We seek, among 13 crystals that contain niobium, one whose maximum zone-centre phonon frequency without LO shift is 746.60 cm⁻¹ within 20.00 cm⁻¹, calculating the maximum zone-centre phonon frequency without LO shift of one candidate at a time with PBE in GPAW.

Candidates and their known mean atomic mass:

```
candidate	mean atomic mass (u)
TaNbP4 (Cm)	66
NbMn (R-3m)	74
NbMo2 (I4/mmm)	95
NbSi2 (I4/mmm)	50
Cs3NbAl2C3 (P-62m)	65
TaNb (CsCl type)	137
Nb3Mo (Fm-3m)	94
YNbO4 (P2_1)	41
NbFeSb (half-Heusler)	90
K2NbSbO6 (Fm-3m)	39
NbAg3S4 (P-43m)	68
TaNb3 (Fm-3m)	115
NbCo3 (Cu3Au type)	67
```

The choice is guided by earlier results for crystals that contain niobium, in which those with a higher mean atomic mass mostly have a lower maximum zone-centre phonon frequency without LO shift.

For TaNbP4, the first candidate, the maximum zone-centre phonon frequency without LO shift is 434.88 cm⁻¹. Since the last result is too low, the next candidate has a lower mean atomic mass: K2NbSbO6, at 39 u, giving 808.23 cm⁻¹. The last two results, joined by a straight line, place the target near a mean atomic mass of 43 u. YNbO4, with 41 u, comes nearest and gives 734.39 cm⁻¹. This meets the target of 746.60 cm⁻¹, so the search ends with this crystal.